Take HfS2 (CdI2 type). Which strain along [1-100] under uniaxial stress gives it a density of 6.12 g/cm³, to within 0.01 g/cm³? We'll find out by running PBE+D3(BJ) in the unnamed plane-wave code. We can't pick any setting we like. We can run at -2, -1, 0, +1 and +2 %, and only there.

At 0 %, the result is 6.20 g/cm³. That's our starting point.

Our value is too high. Because stretching a crystal usually lowers its density, the next step is +2 %. It gives 6.12 g/cm³. That is within the tolerance. We stop here.